**Searching among crystals that contain rubidium for a wanted elastic constant C13**

Out of 8 crystals that contain rubidium, we look for a crystal whose elastic constant C13 comes to 7 GPa, allowing 1 GPa. Its elastic constant C13 is computed candidate by candidate with PBEsol in Quantum ESPRESSO.

Each candidate's formation energy is available from earlier calculations, and the table that follows sets these values side by side.

| candidate | structure | formation energy (eV/atom) |
|---|---|---|
| RbScSe2 | R-3m | -1.6084 |
| Rb4HCl3 | P4/mmm | -1.5317 |
| RbSr2AsI2 | P-6m2 | -1.4680 |
| RbCaInP2 | P-4m2 | -0.5393 |
| Rb2TaNbO6 | P4/mmm | -2.6030 |
| RbLaS2 | R-3m | -1.9185 |
| RbClO4 | P4_2/nmc | -0.7728 |
| RbKH2 | P4/mmm | -0.1604 |

In earlier results for crystals that contain rubidium, a higher formation energy has mostly been accompanied by a lower elastic constant C13. We use this trend to decide which of the candidates to examine. We start with RbScSe2, for which the calculation gives 25 GPa. Since the value lies above the target, we turn to a crystal with a higher formation energy, namely RbClO4 with -0.7728 eV/atom, and obtain 5 GPa. Being below the target, the result points toward a lower formation energy, so we calculate RbSr2AsI2 (-1.4680 eV/atom) and find 12 GPa. The results gathered so far, read alongside the rule that steered the search, point to a formation energy somewhere between -1.4680 eV/atom and -0.7728 eV/atom for the crystal we are looking for. None of the remaining candidates lies in that range, so the search stops here. Of all the crystals computed, RbClO4 came nearest, at 5 GPa.